This section records a search among 8 crystals that contain tin for one with a band gap of 1.487 eV, within 0.070 eV. Each candidate was calculated in turn with PBEsol in Quantum ESPRESSO 7.5. The mean atomic mass of each candidate is already known and is listed below.

| candidate | mean atomic mass (u) |
|---|---|
| CdSnSeS (R3m) | 86 |
| Ge3SnO8 (P2) | 39 |
| Cs6ZnSnSe6 (Cm) | 104 |
| Li2Tl2SnS4 (Ibam) | 74 |
| HfSn2O6 (P-3m1) | 57 |
| SiSn3 (I-42d) | 96 |
| Ge3Sn (I-42d) | 84 |
| BaSrTiSnO6 (P4/mmm) | 49 |

I relied on a trend seen in earlier results for crystals that contain tin: where the mean atomic mass is higher, the band gap mostly falls.

I started with CdSnSeS, which gives 0.000 eV.

Since the result is too low, the next candidate has a lower mean atomic mass. I chose BaSrTiSnO6 (49 u), which gives 1.693 eV.

The linear estimate from the last two results is a mean atomic mass of about 54 u. Among the remaining crystals, HfSn2O6 with 57 u is nearest, and its result is 1.486 eV.

This crystal is the one I was looking for.